## What share of Si replaced by Sn gives Si3Ge3N8 (Pm) the volume per atom we are after

Calculations with PBEsol+D3, run in SIESTA 5.4.2, are used to find the share of Si replaced by Sn that brings the volume per atom of Si3Ge3N8 (Pm) to 11.46 Å³, allowing 0.10 Å³ either way. The calculations can only be run at a fixed set of settings, however: 0, 33.3, 66.7 and 100 %.

At 33.3 %, the starting point, the result is 12.36 Å³. This is above the target, but one run alone cannot say in which direction to move. A second run at 0 % gives 11.46 Å³. That lies within the tolerance, and no further runs are needed.